We sought which of 14 crystals that contain germanium has a Young's modulus of 249.5 GPa, within 6.0 GPa, calculating the Young's modulus one candidate at a time with SevenNet-l3i5 in SevenNet 0.13.0.

The formation energy of each candidate is known from earlier calculations and is listed in the following table.

| candidate | structure | formation energy (eV/atom) |
|---|---|---|
| Zn2Si2GeO8 | C2/m | -1.980 |
| Co2NiIrGe2 | P-4m2 | -0.124 |
| ZnGeH6 | R-3 | 0.248 |
| Ru4SiGe3 | R3 | -0.375 |
| Ni3IrSi3Ge | Pm | -0.496 |
| Sr2TiGeO6 | Fm-3m | -2.697 |
| Ni6IrRuSi6Ge2 | R3 | -0.444 |
| Ni2PtSi4Ge | P2/m | -0.314 |
| MgGe2O5 | Cmcm | -1.873 |
| GeSn2C | P-4m2 | 0.585 |
| MgIn2GeO6 | R3 | -1.816 |
| LuMgScGe2 | Cmmm | -0.702 |
| GePb2C | R3m | 0.976 |
| Si2Ge3Sn | Imm2 | 0.031 |

The choice among the candidates is guided by earlier results for crystals that contain germanium, in which a higher formation energy mostly came with a lower Young's modulus. Calculated first, Ni2PtSi4Ge has a Young's modulus of 112.6 GPa. Being too low, this led us to a candidate with a lower formation energy, namely Zn2Si2GeO8 (-1.980 eV/atom), for which the calculation gives 106.3 GPa. Contrary to the rule of thumb, the result for Zn2Si2GeO8 moved away from the target, which shows that the formation energy alone does not determine the outcome. With the result below the target, we turned to Sr2TiGeO6, whose formation energy of -2.697 eV/atom is lower, and found 252.1 GPa. The search therefore ends with this crystal, which is the one that was sought.